# Zr2TiVSi4 (Pmm2): finding the pressure that gives a chosen mean nearest-neighbour distance

We seek the pressure at which the mean nearest-neighbour distance of Zr2TiVSi4 (Pmm2) comes to 2.5471 Å, within 0.0020 Å. Each run is a calculation with PBEsol in VASP 6.6.1. Runs are possible at 0, 3, 6, 9 and 12 GPa and at no other setting.

Starting at 9 GPa, we obtain 2.5278 Å. The value so far is too low. It is known that pressure usually brings the atoms closer together. The next setting is therefore 6 GPa, on the side this points to. It gives 2.5392 Å.

The last two runs define a straight line. It meets the target at roughly 3.9 GPa, so the next run is at 3 GPa. The value is 2.5517 Å. No available setting meets the target of 2.5471 Å. The two neighbouring settings 3 GPa and 6 GPa give results on either side of it. Both miss the tolerance. The nearest result is that of 3 GPa, which gives 2.5517 Å. Linear interpolation places the target at about 4.1 GPa.